## Tuning the mean nearest-neighbour distance of GaCuW2O8 (P2) by strain along [001] under uniaxial stress

Using the unnamed code with r2SCAN+D3(BJ), I looked for the strain along [001] under uniaxial stress at which the mean nearest-neighbour distance of GaCuW2O8 (P2) came to 1.865 Å, allowing a deviation of 0.001 Å. Runs were possible at -3.6, -2.4, -1.2 and 0 % and at no other settings.

My first run was at 0 %. It gave 1.876 Å. The result so far was too high, and stretching a crystal usually moves its atoms apart. That pointed to −1.2 % as the next setting, which gave 1.873 Å. A linear estimate from the previous two points gave about −4.4 %. I ran the nearest available setting, −3.6 %, which gave 1.866 Å. Since that was close enough to 1.865 Å, no further runs were needed.

Here are all the runs described above, in the order I ran them:

| strain (%) | mean nearest-neighbour distance (Å) |
|---|---|
| 0 | 1.876 |
| −1.2 | 1.873 |
| −3.6 | 1.866 |